### Tuning the volume per atom of TiH2 (I4/mmm) by pressure

The task is to find the pressure for which the volume per atom of TiH2 (I4/mmm) equals 6.86 Å³, allowing 0.02 Å³. Runs are done with PBEsol in the unnamed code. Calculations are limited to the settings 0, 2.5, 5 and 7.5 GPa.

At 0 GPa the result is 6.96 Å³. 5 GPa next, because the value is too high and pressure lowers the volume per atom. Result: 6.74 Å³. A straight line through the last two runs reaches the target at about 2.3 GPa. Nearest available setting is 2.5 GPa, which gives 6.85 Å³. This is close enough to 6.86 Å³, so the search ends here, after three runs.

For reference, the full list of runs, in the sequence they were done:

```
pressure (GPa)	volume per atom (Å³)
0	6.96
5	6.74
2.5	6.85
```